**Finding a crystal with a chosen volume per atom among crystals of space group I4/mcm**

The question here is which of 11 crystals of space group I4/mcm has a volume per atom of 14.6 Å³, within 0.2 Å³. The volume per atom is calculated one candidate at a time with MACE-MPA-0 in MACE 0.3.16. Known values of the mean atomic mass for the candidates are collected in this table.

```
candidate,mean atomic mass (u)
CaZrO3,35.9
Ta2Ni,140.2
BaZrO3,55.3
BaPbO3,78.5
MgZrO3,32.7
SrZrO3,45.4
Ba4NaBi3O,135.0
HfPbO3,86.7
Al2Pt,83.0
Ba3GaO5,62.4
LaLuO3,72.4
```

Among crystals of space group I4/mcm, a higher mean atomic mass has mostly gone together with a larger volume per atom in earlier results. The search uses this as a guide.

1. We start with MgZrO3, which gives 13.0 Å³.
2. To bring the value up, we go to a higher mean atomic mass. The candidate SrZrO3, at 45.4 u, gives 14.4 Å³.

This crystal therefore meets the requirement, which completes the search.